## Matching a target density of states near the Fermi level within a set of crystals that contain scandium

In this example we have 13 crystals that contain scandium and want to find one whose density of states near the Fermi level is 0.724 states/eV per atom, within 0.030 states/eV per atom. The density of states near the Fermi level is calculated for one candidate at a time, using PBE in GPAW 26.7.0.

Before we start, it helps to look at what earlier calculations tell us. The following table gives the mean nearest-neighbour distance for each candidate.

```
candidate         structure  mean nearest-neighbour distance (Å)
MgSc2Tl             Heusler                                 3.09
ScPt3            Cu3Au type                                 2.83
ScV               CsCl type                                 2.94
ScVGe4                 F222                                 2.67
ScH2               fluorite                                 2.07
ScC2                 P6/mmm                                 1.89
ScAg2                I4/mmm                                 2.93
ScHF           half-Heusler                                 2.20
Sc3SnC                Pm-3m                                 2.45
ScFeTe3    cubic perovskite                                 2.77
Sc2CoRuO6              C2/m                                 1.94
NaScPd2              P4/mmm                                 2.86
ScAl2Sb3              P-6m2                                 2.87
```

We can let earlier results guide the search. Among crystals that contain scandium, those with a larger mean nearest-neighbour distance have mostly also shown a higher density of states near the Fermi level. For MgSc2Tl, the first candidate, the result is 1.017 states/eV per atom. This is too high, so we next try a crystal with a smaller mean nearest-neighbour distance: ScPt3, whose mean nearest-neighbour distance is 2.83 Å. It gives 0.709 states/eV per atom. That is close enough to 0.724 states/eV per atom, which makes this crystal the one we wanted. We needed two runs to find it.